SiSn (P-6m2) with the biaxial strain in the (0001) plane varied to match a required mean nearest-neighbour distance

Using PBE+D3(BJ) in CP2K 2026.2, we searched for the biaxial strain in the (0001) plane at which the mean nearest-neighbour distance of SiSn (P-6m2) equalled 2.463 Å within 0.002 Å. The available settings were -2.4, -1.6, -0.8 and 0 %, and no calculations were made between or beyond them.

We began at 0 % and obtained 2.487 Å. The result so far was too high. Since stretching a crystal usually moves its atoms apart, the next run used -1.6 %, which gave 2.469 Å.

Drawing a straight line through the last two results, we estimated the target at about -2.13 %. We ran at -2.4 %, the nearest available setting, and obtained 2.460 Å. The settings -2.4 % and -1.6 % were neighbours, and the target of 2.463 Å lay between their results. Neither result fell within the tolerance, so the search ended without a match. The closer of the two was -2.4 %, with 2.460 Å. A straight line between the two results reached the target at about -2.13 %.